The question addressed here is which of 8 crystals of space group P31m has a lattice parameter c of 6.7236 Å, within 0.0700 Å. The lattice parameter c is calculated with WC in GPAW for one candidate at a time. For all candidates the mean atomic mass is known in advance, as the following table shows.

| candidate | mean atomic mass (u) |
|---|---|
| Al3Ga3Sb2As3P | 66 |
| Si3Ge6SnPb2 | 88 |
| Si5SnC6 | 28 |
| Si5GeC6 | 24 |
| Si5PbC6 | 35 |
| Al2InSi3C3N3 | 28 |
| ZrSi5C6 | 25 |
| LiAl3Ag2Te6 | 89 |

For crystals of space group P31m, earlier results indicate that a higher mean atomic mass mostly comes with a larger lattice parameter c. This relation is used to direct the search. For the first candidate, ZrSi5C6, the result is 5.0564 Å. Since this is too low, a crystal with a higher mean atomic mass is taken next: Al3Ga3Sb2As3P, with a mean atomic mass of 66 u, which gives 6.7247 Å. This crystal is therefore the one that was sought, and the search ends here.